Among 13 crystals of space group Pm, the aim was to find one with a band gap of 1.737 eV within 0.200 eV. The band gap was calculated for one candidate at a time with HSE06 in VASP. The geometries used here were taken from earlier relaxations with PBEsol.

For all candidates, the mean atomic mass had been determined previously. The values are listed below.

```
candidate      mean atomic mass (u)
La2LuScO6                     59.37
CdCu4HgSi2Se8                 78.45
LiAuH2S2                      45.01
Ga2Tl2Te2SeS                 114.30
Zr3HfO8                       48.35
HfGeSn4N8                     59.86
ZnCd3Te2SeS                   96.11
Zr2TiPb3O9                    66.39
SiGe2SnO8                     35.00
Sr4Ca4GeSn3                   78.30
BaCaHf2O6                     63.04
ZnHgSe2O8                     45.99
ZrGeSn2O8                     44.11
```

Earlier results for crystals of space group Pm showed that those with a higher mean atomic mass mostly had a smaller band gap. This guided the choice of candidates.

The search began with ZrGeSn2O8, which gave 3.158 eV. The value was above the target. A crystal with a higher mean atomic mass, HfGeSn4N8 at 59.86 u, was calculated next and yielded 1.645 eV. This matched the target of 1.737 eV within the tolerance, so this crystal was the one being looked for.